I sought the biaxial strain in the (001) plane at which the volume per atom of BaTiGe (P4/nmm) reaches 32.9 Å³ within 0.1 Å³, using PBE calculations in VASP. Calculations can be carried out only at the following settings: -1.6, -0.8, 0, +0.8 and +1.6 %.

I began at −0.8 % and obtained 32.0 Å³. Given that stretching a crystal usually gives it more volume, and that the value so far was too low, the appropriate next setting was +0.8 %. At this setting I found 32.6 Å³. The last two runs, joined by a straight line, point to about +1.60 %. At +1.6 %, the closest available setting, I obtained 32.9 Å³. This lies within the tolerance around the target of 32.9 Å³, so I ended the search after three runs.